The aim of this series is to determine at which biaxial strain in the (001) plane the strain normal to the plane of Cd4Te3Se (P-43m) reaches 1.19 %, within 0.20 %. Calculations with r2SCAN in VASP 6.6.1 are used to answer this. Runs are possible at -1.6, -0.8, +0.8 and +1.6 % and at no other settings.

The initial run was made at +0.8 % and produced -1.11 %. It is established that a crystal that is stretched in a plane usually gets thinner across it. Given that the value so far is too low, the next setting to examine is -1.6 %, and its result is 2.17 %. A linear estimate from the last two results places the target at about -0.88 %. The run was made at -0.8 %, the closest setting available, and yielded 1.09 %. The search is therefore complete, having required three runs in total.